# Candidates for a target shear modulus among crystals that contain indium

Among 8 crystals that contain indium, one with a shear modulus of 25.4 GPa, within 1.0 GPa, is sought. Calculations use MACE-MPA-0 in MACE, one candidate per run.

For each candidate, formation energy is already available from earlier calculations:

```
candidate       structure  formation energy (eV/atom)
Al2GaInN4            P2/m                     -0.4642
GaIn6As7               R3                     -0.2551
InB2As2P             P3m1                      0.1371
GaIn2Sb3               Pm                     -0.1258
In8AuPd              C222                     -0.1666
Al3GaIn6B2Sb12         P1                      0.0411
AlInHgO4              R3m                     -1.7732
In3AuSn                Cm                     -0.0603
```

Within crystals that contain indium, earlier results link a higher formation energy to a lower shear modulus in most cases. The selection relies on this. GaIn2Sb3 is calculated first. Its shear modulus is 19.7 GPa. To raise the value, a crystal with a lower formation energy is taken: GaIn6As7, at -0.2551 eV/atom. Its result is 21.7 GPa. By a linear estimate from the last two results, the target lies at a formation energy near -0.4943 eV/atom. Al2GaInN4, at -0.4642 eV/atom, is the closest remaining candidate and gives 125.6 GPa. After three runs, the search ends with no crystal found. On the evidence and the guiding rule, the required formation energy lies between -0.4642 eV/atom and -0.2551 eV/atom, and no remaining candidate has a formation energy in that range. The nearest value obtained was that of GaIn6As7, 21.7 GPa.